Calculations with r2SCAN in VASP are used to determine the biaxial strain in the (001) plane at which the volume per atom of AlAs (zinc blende) comes to 22.488 Å³, within a tolerance of 0.030 Å³. For this question we are restricted to runs at -2.25, -1.5, -0.75 and 0 %.

We begin at 0 %, where the calculation yields 22.866 Å³.

The result up to this point is too high. It is known that stretching a crystal usually gives it more volume, so the setting has to be shifted accordingly, and with -1.5 % the calculation gives 22.495 Å³.

With this result inside the tolerance, the search stops, having taken two runs in total.